The task is to find the pressure at which TaNbVN3 (P3m1) has a lattice parameter c of 15.80 Å, to within 0.01 Å. Calculations with SevenNet-l3i5, run in SevenNet, are used for this. For this question, the available settings are 0, 2, 4, 6 and 8 GPa only.

We begin at 0 GPa, which yields 15.93 Å. The value so far is too high. Since pressure usually shortens the lattice parameters, the next setting is 4 GPa, which gives 15.86 Å. A straight line through the last two runs reaches the target at about 7.4 GPa. The nearest available setting is 8 GPa, which gives 15.80 Å. This agrees with the target of 15.80 Å to within the tolerance, which ends the search after three runs.